To find the biaxial strain in the (100) plane that brings the band gap of SiGeN2O (Cm) to 3.807 eV (within 0.010 eV), a series of LDA calculations was run in GPAW. Before these calculations, all structures were relaxed using PBEsol. Runs are available only at -2.25, -1.5, -0.75 and 0 %.

A first calculation at 0 % returns 3.726 eV. The first run used the setting at one end of the range, and its value came out too low. Only settings on one side remain, so -1.5 % is next. It gives 3.868 eV.

A straight line through the last two runs reaches the target at about -0.86 %. The nearest available setting is -0.75 %, which gives 3.801 eV. This lies within tolerance of the target of 3.807 eV, and the search ends after three runs.